### Adjusting thickness of a film with (10-10) faces to reach a given surface energy in ZnSe (wurtzite)

Task: find the thickness of a film with (10-10) faces at which the surface energy of ZnSe (wurtzite) reaches 0.186 J/m², within 0.005 J/m². Calculations with CHGNet 0.3.0 in the chgnet package answer this. Permitted settings for the runs are 3.5, 7, 10.5 and 14 Å. Intermediate values are not available.

Starting at 14 Å gives 0.276 J/m². The first run already used a setting at the end of the range, and its value came out too high. That leaves only the settings on one side of it, so the next run uses 7 Å. It gives 0.265 J/m².

Right direction, too short a step. At 3.5 Å the result is 0.183 J/m². This is close enough to 0.186 J/m². The search is complete.

The table gives every run from the preceding steps, ordered as they were performed.

| thickness (Å) | surface energy (J/m²) |
|---|---|
| 14 | 0.276 |
| 7 | 0.265 |
| 3.5 | 0.183 |